Effect of strain along [001] under uniaxial stress on the uniaxial stress of Ti2V2Mn2FeCo (P4mm)

The aim is the strain along [001] under uniaxial stress giving Ti2V2Mn2FeCo (P4mm) a uniaxial stress of 1.542 GPa, within 0.400 GPa, found by SevenNet-0 calculations in SevenNet. The runs are restricted to -2, -1, +1 and +2 %.

Run one, at -1 %, gives -1.912 GPa.

The result is too low, and because more stretching needs more tensile stress, the correction points toward +1 %. The run there gives 1.644 GPa.

The target of 1.542 GPa is thus met within the tolerance.

Interpolation between the runs places the exact value of 1.542 GPa at about +0.94 %.